# Tuning the entropy at 298 K of BaMg2Bi2 (P-3m1) through the share of Bi replaced by As

The aim is to find the share of Bi replaced by As at which the entropy at 298 K of BaMg2Bi2 (P-3m1) reaches 41.1 J/(K·mol of atoms) within 0.4 J/(K·mol of atoms). Each run uses PBEsol in VASP. Only the settings 0, 25, 50, 75 and 100 % are available for calculation.

At 100 %, the first run yields 34.5 J/(K·mol of atoms). At the starting setting, which lies at one end of the range, the value came out too low. All remaining candidates lie on one side of this setting. Of these, 50 % was run next. Its result is 39.0 J/(K·mol of atoms).

The last two runs, joined by a straight line, point to about 27 %. The closest available setting, 25 %, gives 41.3 J/(K·mol of atoms). This result matches the target of 41.1 J/(K·mol of atoms) within the tolerance. The search ends here, after three runs.